Which of 12 crystals of space group Immm that contain oxygen has a band gap of 2.17 eV, within 0.08 eV, is settled here by calculating the candidates one after another with PBE in GPAW. The table below lists the volume per atom of each candidate, taken from earlier calculations.

```json
[
  {"candidate": "TiGe3O8", "volume per atom (Å³)": 10.030},
  {"candidate": "HfSi2SnO8", "volume per atom (Å³)": 10.366},
  {"candidate": "Ti3SiO8", "volume per atom (Å³)": 10.032},
  {"candidate": "Mg2CdO3", "volume per atom (Å³)": 11.054},
  {"candidate": "Sr2NiTeO6", "volume per atom (Å³)": 14.915},
  {"candidate": "HfSiGe2O8", "volume per atom (Å³)": 10.226},
  {"candidate": "Si3SnO8", "volume per atom (Å³)": 9.214},
  {"candidate": "GePb3O8", "volume per atom (Å³)": 13.369},
  {"candidate": "SiSn3O8", "volume per atom (Å³)": 11.361},
  {"candidate": "Na2NiO2", "volume per atom (Å³)": 12.646},
  {"candidate": "Hf2SiSnO8", "volume per atom (Å³)": 11.556},
  {"candidate": "Mg2ZnO3", "volume per atom (Å³)": 9.790}
]
```

Within crystals of space group Immm that contain oxygen, earlier results show that the band gap is mostly smaller where the volume per atom is larger. This tendency guides the selection. Starting with TiGe3O8, the calculation gives 1.61 eV. With the value too low, Si3SnO8 follows, having a smaller volume per atom of 9.214 Å³. It gives 3.25 eV. Linear estimation from the last two results gives a volume per atom of about 9.751 Å³. Of the remaining crystals, Mg2ZnO3, at 9.790 Å³, lies nearest, and it yields 2.69 eV. Taken together, the three runs narrow the expected volume per atom of the wanted crystal to the range between 9.790 Å³ and 10.030 Å³, with 2.17 eV as the aim. None of the candidates not yet tried lies in that range, so the search stops here. The closest value obtained was 2.69 eV, for Mg2ZnO3.